The aim was to find the biaxial strain in the (001) plane that brings the mean nearest-neighbour distance of Ga3As2N (I-4m2) to 2.2408 Å, within 0.0010 Å. I calculated it with r2SCAN in VASP. Only the settings -0.8, 0, +0.8 and +1.6 % are open to calculation here.

At +0.8 %, the first run gives 2.2550 Å. So far the value is too high. Since stretching a crystal usually moves its atoms apart, I moved to -0.8 %, which gives 2.2403 Å. This is within the tolerance, so I ended the search here. From an interpolation between the runs, I estimate that exactly 2.2408 Å is reached near -0.746 %.